# Screening films that contain silver for a target ionisation energy

We sought, among 10 films that contain silver, a crystal with an ionisation energy of 8.43 eV to within 0.04 eV. Candidates were calculated one after another with HSE06@PBE using GPAW. Prior to these calculations, the geometries were relaxed with r2SCAN.

Earlier calculations provide the band gap for all candidates, as summarised below.

```
candidate        crystal structure    film  band gap (eV)
Ag2S(010)                     Cmcm  10.4 Å            2.5
GaAgSe2(110)                 I-42d   8.4 Å            2.4
InAgS2(110)                  I-42d   8.4 Å            2.3
AgReO4(001)                 I4_1/a   5.7 Å            3.7
GaInAg2Se4(100)                I-4   6.0 Å            1.5
AgBr(001)                rock salt  14.2 Å            2.1
AlAgO2(010)                 Pna2_1  10.3 Å            2.2
GaAgO2(11-20)                 R-3m   4.5 Å            2.1
SrAgSF(100)                 P4/nmm   4.0 Å            2.3
AgGaS2(110)                  I-42d   4.1 Å            3.6
```

For films that contain silver, earlier results indicate that the ionisation energy is mostly higher where the band gap is larger. The search made use of this relation.

1. The first candidate, Ag2S(010), gives an ionisation energy of 6.72 eV.
2. With the value below the target, the search moved to AgReO4(001), a crystal with a larger band gap (3.7 eV), which gives 8.40 eV.

This crystal thus satisfies the target of 8.43 eV within the tolerance and is the one sought.